# Tuning the minimum direct gap of SnS2 (P6_3mc) by number of layers

I look for the number of layers that gives SnS2 (P6_3mc) a minimum direct gap of 1.480 eV, within 0.020 eV. Method: LDA, run in CP2K 2026.2. Only 1, 2, 3 and 5 layers can be computed, so I stay with those.

Starting point 2 layers. Result: 1.616 eV. The value is too high, and one run gives no direction. Second run at 5 layers: 1.362 eV. The results at 2 layers and 5 layers bracket the target. At 3 layers, between them, I get 1.489 eV. This result is within the tolerance, so no further runs are needed.